### Which pressure gives Nb3WO8 (Immm) the wanted lattice parameter c

The goal is to find the pressure at which the lattice parameter c of Nb3WO8 (Immm) comes to 6.854 Å, give or take 0.007 Å. The tool for this is PBEsol, run in VASP. The calculations could be run only at 0, 5, 10 and 20 GPa.

The search begins at 10 GPa, which gives 6.915 Å.

The result is too high. Basic physics says that pressure usually shortens the lattice parameters. This makes 20 GPa the sensible next setting. It returns 6.852 Å. This meets the target closely enough, and the search ends.